The aim was to find which of 11 films that contain fluorine has an electron affinity of 2.027 eV to within 0.090 eV. Candidates were calculated one after another with GPAW 26.7.0 at the LDA level. The atomic positions and cell parameters had been optimized with PBE before these calculations were performed. The band gap of each candidate, as known from earlier calculations, is listed in the following table.

| candidate | crystal structure | film | band gap (eV) |
|---|---|---|---|
| KAlF4(100) | I-4m2 | 11.0 Å | 5.892 |
| BaClF(100) | P4/nmm | 6.6 Å | 4.718 |
| YTeF(100) | P4/nmm | 8.1 Å | 1.337 |
| PbF2(111) | fluorite | 13.8 Å | 3.951 |
| SnF2(001) | P4_12_12 | 8.5 Å | 3.953 |
| SrCa2Br2F4(110) | – | 10 Å, Br at the surface | 3.889 |
| KYF4(11-20) | – | 8 Å, K at the surface | 6.314 |
| RbAlF4(100) | P4/mbm | 10.4 Å | 5.645 |
| SrCa2F6(110) | – | 10 Å, F at the surface | 6.359 |
| SrPbF4(11-20) | R-3m | 8.4 Å | 4.736 |
| LiAgF2(110) | Pmn2_1 | 8.5 Å | 1.636 |

The choice of the next candidate was based on earlier results for films that contain fluorine, according to which a larger band gap is mostly accompanied by a smaller electron affinity.

The first candidate was BaClF(100), for which an electron affinity of 1.499 eV was obtained. A crystal with a smaller band gap was required, since the result was too low. For PbF2(111), with 3.951 eV, the calculation yielded 2.714 eV. The value being above the target, the next candidate was SnF2(001), which has a larger band gap (3.953 eV). It gave 1.995 eV. With this value, the crystal sought was found, and no further candidates were examined.